**Search over biaxial strain in the (010) plane for a target in-plane stress of MgGeO3 (Cmcm)**

For MgGeO3 (Cmcm), the biaxial strain in the (010) plane is sought at which the in-plane stress equals −9.26 GPa to within 0.80 GPa. The runs were made in SIESTA 5.4.2 with vdW-DF-cx. The runs are limited to -2, -1, +1 and +2 %, and no other settings can be calculated.

A first run was made at +1 %, giving 3.98 GPa.

With the value so far being too high, the search is moved towards −2 %, because more stretching needs more tensile stress. This run gives −8.93 GPa.

The result lies within the tolerance of the target, and no further runs are made. In total, two runs were required.